I looked for the biaxial strain in the (0001) plane that brings the band gap of GaN (wurtzite) to 1.81 eV, within 0.01 eV, using PBEsol in VASP 6.6.1. Keep in mind that runs are only possible at -0.5, 0, +0.5 and +1 %, so the answer has to be one of those settings.

Starting at 0 %, the result is 1.90 eV. The value is above the target, but a single run doesn't show the direction. A second run at +1 % gives 1.81 eV. This one is inside the tolerance, which ends the search.